The question is which of 9 crystals of space group I4/m has a Young's modulus of 45.81 GPa, within 8.00 GPa. I answer it by calculating the candidates one after another with PET-OMat-S in UPET 0.3.1.

Before choosing, I collected the formation energy of each candidate from earlier calculations, as shown in the following table.

| candidate | formation energy (eV/atom) |
|---|---|
| Co4W | 0.03 |
| Sc5As4Se | -1.45 |
| Hf5Se4 | -0.95 |
| Sc4InN5 | -1.50 |
| Sc4AlN5 | -1.75 |
| Ni4W | -0.11 |
| Sc4GaN5 | -1.55 |
| Pt4W | -0.30 |
| B2Te5 | 0.20 |

Among crystals of space group I4/m, earlier results show that a higher formation energy mostly goes with a lower Young's modulus. I let this guide which candidate to try. The first calculation, for Ni4W, gives 237.88 GPa. The value is above the target. I therefore chose B2Te5, with its higher formation energy of 0.20 eV/atom, and got 41.88 GPa. This is the crystal I was looking for, so the search ends after two runs.